Dependence of the mean nearest-neighbour distance of SiGe5 (Imm2) on biaxial strain in the (001) plane

The aim is to find the biaxial strain in the (001) plane at which the mean nearest-neighbour distance of SiGe5 (Imm2) reaches 2.428 Å, within 0.001 Å. This is determined by calculations with Tersoff in LAMMPS. The setting can take only the values -0.5, 0, +0.5 and +1 %, and no others are available for calculation.

The first run, at 0 %, gives 2.418 Å. At this stage the result was too low. It is known that stretching a crystal usually moves its atoms apart. Accordingly, the search moved to +0.5 %, where the calculated value was 2.423 Å.

A straight line through the last two runs reaches the target at about +1.00 %. The nearest available setting, +1 %, gives 2.428 Å. This satisfies the tolerance. In total the search comprised three runs.